### On the strain along [11-20] under uniaxial stress at which Ti5Al2C3 (R-3m) attains a set volume per atom

Sought: the strain along [11-20] under uniaxial stress at which the volume per atom of Ti5Al2C3 (R-3m) reaches 13.24 Å³, within 0.01 Å³. This is answered by calculations with r2SCAN in the unnamed code. The available settings are limited to -1, 0, +1 and +2 %.

The first run is made at 0 %. Result: 13.15 Å³.

So far the result is too low. It is known that stretching a crystal usually gives it more volume. The next setting was therefore +2 %, which gave 13.31 Å³.

A straight line through the last two runs reaches the target at about +1.1 %. The nearest available setting, +1 %, gives 13.23 Å³.

With this, the target of 13.24 Å³ is matched within the tolerance. The search ends here.